Which of 14 films with (001) faces has an electron affinity of 2.87 eV, within 0.20 eV? We calculate the electron affinity for one candidate at a time. Each run uses PBE in GPAW. The table below lists the mean nearest-neighbour distance of each candidate from earlier calculations.

| candidate | crystal structure | film | mean nearest-neighbour distance (Å) |
|---|---|---|---|
| ZrO2(001) | I4_1/amd | 10.8 Å | 2.0780 |
| BaSe(001) | rock salt | 16.7 Å | 3.2894 |
| KF(001) | rock salt | 8.1 Å | 2.6904 |
| AlGaS3(001) | C2/m | 20.6 Å | 2.3091 |
| ZnP2O6(001) | C2/c | 9.5 Å | 1.5857 |
| PbTe(001) | rock salt | 16.4 Å | 3.1537 |
| GeO2(001) | – | 9 Å, O at the surface | 1.7505 |
| Sr3Mn2O5(001) | – | 13 Å, Mn at the surface | 2.2951 |
| ZrGeO4(001) | – | 11 Å, O at the surface | 1.8574 |
| CeO2(001) | I4_1/amd | 5.9 Å | 2.2241 |
| SrSnTe2(001) | – | 13 Å, Sn at the surface | 3.1252 |
| NaF(001) | rock salt | 9.4 Å | 2.3407 |
| NaMgAs(001) | P4/nmm | 21.6 Å | 2.8330 |
| MgS(001) | rock salt | 12.9 Å | 2.5723 |

For films with (001) faces, earlier results link two properties. A larger mean nearest-neighbour distance mostly comes with a smaller electron affinity. We pick candidates with this in mind. ZrGeO4(001) is calculated first. Its electron affinity is 3.88 eV. The result is above the target. The next candidate should have a larger mean nearest-neighbour distance. We take Sr3Mn2O5(001), whose mean nearest-neighbour distance is 2.2951 Å. It gives 4.46 eV. With Sr3Mn2O5(001), the result moved in the wrong direction. The rule of thumb failed here. Other factors besides the mean nearest-neighbour distance must matter. The search goes on. We are above the target. Next is NaMgAs(001), with a larger mean nearest-neighbour distance of 2.8330 Å. Its result is 2.02 eV. A linear estimate from the last two results points to a mean nearest-neighbour distance near 2.6456 Å. The closest remaining candidate is KF(001) (2.6904 Å). The result is 0.86 eV. Here the rule of thumb does not hold. The result for KF(001) went the wrong way. The mean nearest-neighbour distance is not the only thing that counts. We try further candidates. We are below the target. Next is AlGaS3(001), with a smaller mean nearest-neighbour distance of 2.3091 Å. Its result is 5.16 eV. By a straight line through the last two results, we need a mean nearest-neighbour distance of about 2.5122 Å. MgS(001) has 2.5723 Å, the nearest value left. Its result is 2.79 eV. The value agrees with 2.87 eV within the tolerance. So this crystal is the one we wanted.